# Determination of the biaxial strain in the (110) plane at which HfN (zinc blende) attains a specified Fermi velocity

The task is to find the biaxial strain in the (110) plane at which HfN (zinc blende) has a Fermi velocity of 7.466 ×10⁵ m/s, to within 0.005 ×10⁵ m/s. The answer is sought through PBE calculations in VASP. All structures used here had first been relaxed with PBEsol. Calculations are available at the following settings only: -1, 0, +1 and +2 %.

The search begins at 0 %, which gives 7.451 ×10⁵ m/s. The result lies below the target. To learn which way to go, a second calculation is made at +1 %, giving 7.398 ×10⁵ m/s. The change moved away from the target, and -1 %, in the opposite direction, is tried next, giving 7.475 ×10⁵ m/s. No available setting meets the target. Settings -1 % and 0 % are adjacent and bracket 7.466 ×10⁵ m/s, yet both miss it by more than the tolerance. The nearer result, 7.475 ×10⁵ m/s, comes from -1 %, and a straight line between the two results crosses the target at roughly -0.6 %.